The aim here is to identify, among 10 crystals of three elements, a crystal whose Debye temperature equals 301.58 K within 10.00 K. Candidates are calculated one after another with MACE-MPA-0 in MACE 0.3.16. The candidates, together with their mean nearest-neighbour distances from earlier calculations, are listed below.

| candidate | structure | mean nearest-neighbour distance (Å) |
|---|---|---|
| InAlSb2 | P-4m2 | 2.74 |
| AgHg4Pd4 | I4/mmm | 2.84 |
| CsSnBr3 | cubic perovskite | 3.19 |
| Ga2CoIr | P4/mmm | 2.59 |
| Hf3Nb5N8 | Fmm2 | 2.22 |
| Ta4WMo5 | P4/mmm | 2.78 |
| MgCu3O4 | P3m1 | 1.96 |
| TiNiGe | half-Heusler | 2.45 |
| Co3Cu2Pd | P3m1 | 2.52 |
| ZrTaB2 | P4/mmm | 2.38 |

Earlier results for crystals of three elements show that those with a larger mean nearest-neighbour distance mostly have a lower Debye temperature, and this guides the choice of candidates. The search begins with InAlSb2, whose Debye temperature is calculated to be 211.77 K. This result is too low, so a crystal with a smaller mean nearest-neighbour distance is taken next: Ga2CoIr, with a mean nearest-neighbour distance of 2.59 Å. It gives 297.59 K. The result matches the target of 301.58 K, so this crystal is the one sought.